Calculations with PBE in CP2K are used to find the biaxial strain in the (0001) plane at which the density of MoP (WC type) comes to 7.31 g/cm³, within 0.01 g/cm³. The available runs cover -1.5, -1, -0.5 and 0 % and nothing in between.

Starting from 0 %, the calculation gives 7.21 g/cm³. The value so far is too low. Since stretching a crystal usually lowers its density, the next setting to try is -1 %, which gives 7.31 g/cm³. The value meets the target of 7.31 g/cm³ within the tolerance. The search is complete after two runs.